Among crystals of space group C2/c that contain oxygen, a crystal with a given minimum direct gap

Which of 13 crystals of space group C2/c that contain oxygen has a minimum direct gap of 3.27 eV, within 0.20 eV? The minimum direct gap is calculated with LDA in GPAW 26.7.0 for one candidate at a time. The crystal structures had been relaxed with r2SCAN before these calculations. Listed below is the mean atomic mass of every candidate, which is known in advance.

```json
[
  {"candidate": "MgSiO3", "mean atomic mass (u)": 20.08},
  {"candidate": "Ta2O5", "mean atomic mass (u)": 63.13},
  {"candidate": "FeSbO2F2", "mean atomic mass (u)": 41.27},
  {"candidate": "Al2SiO5", "mean atomic mass (u)": 20.26},
  {"candidate": "ZnSi2SnO6", "mean atomic mass (u)": 33.63},
  {"candidate": "SbO2", "mean atomic mass (u)": 51.25},
  {"candidate": "LuYSi2O7", "mean atomic mass (u)": 39.28},
  {"candidate": "CdSi2SnO6", "mean atomic mass (u)": 38.33},
  {"candidate": "V2O5", "mean atomic mass (u)": 25.98},
  {"candidate": "SiO2", "mean atomic mass (u)": 20.03},
  {"candidate": "Nb2O5", "mean atomic mass (u)": 37.97},
  {"candidate": "YTaO4", "mean atomic mass (u)": 55.64},
  {"candidate": "K2CO3", "mean atomic mass (u)": 23.03}
]
```

For crystals of space group C2/c that contain oxygen, earlier results indicate that the minimum direct gap is mostly smaller where the mean atomic mass is higher. The search uses this as a guide. First comes YTaO4, with a minimum direct gap of 4.12 eV. With the result above the target, Ta2O5 is chosen for its higher mean atomic mass of 63.13 u. It gives 3.24 eV. Since this is within the tolerance of the target value, this crystal is the one that was looked for, found after two runs.